## Tuning the density of CoO (R-3m) by biaxial strain in the (0001) plane

The task is to determine the biaxial strain in the (0001) plane that brings the density of CoO (R-3m) to 7.01 g/cm³, allowing a deviation of 0.01 g/cm³. Each run is a PBEsol calculation in GPAW. Consider only -1, -0.5, 0, +0.5 and +1 %, since runs at any other setting are not possible here.

At +0.5 %, the calculation yields 7.05 g/cm³. The value so far is too high. Since stretching a crystal usually lowers its density, the next setting is +1 %. It gives 7.01 g/cm³. This lies within the tolerance, and the search ends.